This memo records a search for the biaxial strain in the (0001) plane at which ErSi2 (P6/mmm) reaches a mean nearest-neighbour distance of 2.518 Å, give or take 0.003 Å. All runs use PBEsol in VASP. For this check, calculations are possible at -3, -2, -1 and 0 % only, and I cannot add intermediate settings.

My first setting was -1 %, which gives 2.533 Å. The value so far is too high. Since stretching a crystal usually moves its atoms apart, I moved to -3 %, which gave 2.498 Å.

From the last two runs, a linear estimate points to about -1.9 %, so I chose -2 % as the nearest available setting. It gives 2.517 Å. This is close enough to the target of 2.518 Å, and the search ends after three runs.